The question was at which biaxial strain in the (0001) plane Si3H (P-3m1) would have a strain normal to the plane of -1.314 %, to within 0.100 %. Calculations with LDA in CP2K were used to answer it. Runs were possible only at the settings -2, -1, +1 and +2 %, so the calculations were limited to these values.

The search began at -1 %, with a result of 0.710 %. At this point the value was too high. From physics, a crystal that is stretched in a plane usually gets thinner across it. Following this, +2 % was run next and gave -1.363 %. The result was within the tolerance, and the search ended here after two runs.